The pressure at which Rb2Sn2H5Br (P4/mmm) reaches a given density

The question here is what pressure brings the density of Rb2Sn2H5Br (P4/mmm) to 4.03 g/cm³, within 0.03 g/cm³. Runs with PBE in CP2K are used to find it. The settings covered by the runs are 0, 1, 2, 3 and 4 GPa. No other settings can be checked with this data.

The first setting tried is 0 GPa, and the result is 3.66 g/cm³.

The current value is too low, and pressure raises the density. The search therefore moves to 1 GPa, which gives 3.86 g/cm³.

Drawing a straight line through the last two results puts the target near 1.9 GPa. The closest setting that can be used is 2 GPa, and it gives 4.01 g/cm³.

This is within the tolerance, and the search ends after three runs.

For reference, every run mentioned so far is collected in the following table in the order it was carried out.

| pressure (GPa) | density (g/cm³) |
|---|---|
| 0 | 3.66 |
| 1 | 3.86 |
| 2 | 4.01 |